The aim is to find the biaxial strain in the (0001) plane at which the volume per atom of ZrN (NiAs type) reaches 11.330 Å³, within 0.040 Å³. This is determined by a series of PET-OMat-S calculations in UPET 0.3.1. Calculations are available only at the following settings: -4.5, -3, -1.5 and 0 %.

The search begins at −1.5 %, where the result is 11.877 Å³. So far the value is too high. It is known that stretching a crystal usually gives it more volume. The search therefore moves to −4.5 %, and the result is 11.351 Å³. With this result inside the tolerance, the search is complete after two runs.